## Formation energy target across crystals of space group P4mm

Goal: among 14 crystals of space group P4mm, find one with a formation energy of -2.8119 eV/atom, within 0.1000 eV/atom. Formation energy is calculated one candidate at a time with rVV10 in the unnamed plane-wave code.

Volume per atom of the candidates, from earlier calculations:

```json
[
  {"candidate": "Ca2TiSnO6", "volume per atom (Å³)": 13.6},
  {"candidate": "Ca2GeSnF8", "volume per atom (Å³)": 14.4},
  {"candidate": "MgGeSe2", "volume per atom (Å³)": 26.3},
  {"candidate": "Sr2GeSnF8", "volume per atom (Å³)": 15.4},
  {"candidate": "ZnGeO2", "volume per atom (Å³)": 15.2},
  {"candidate": "CaSnO2", "volume per atom (Å³)": 18.0},
  {"candidate": "ZnPbO2", "volume per atom (Å³)": 16.6},
  {"candidate": "Cd3SnTeSe3", "volume per atom (Å³)": 26.5},
  {"candidate": "SnPbO2", "volume per atom (Å³)": 19.6},
  {"candidate": "GeSn3O4", "volume per atom (Å³)": 17.8},
  {"candidate": "In2CdSnO4", "volume per atom (Å³)": 18.1},
  {"candidate": "MgCd3Sn2S6", "volume per atom (Å³)": 25.7},
  {"candidate": "ZnSnO2", "volume per atom (Å³)": 17.4},
  {"candidate": "GePbSe2", "volume per atom (Å³)": 27.6}
]
```

Earlier results on crystals of space group P4mm show a trend: where volume per atom is larger, formation energy is mostly higher. Candidates are chosen with this in mind. SnPbO2 is run first and gives -1.3534 eV/atom. Result too high. Next candidate Ca2TiSnO6, volume per atom 13.6 Å³, smaller than before. Result -2.7882 eV/atom. Match found after two runs: this is the crystal that was sought.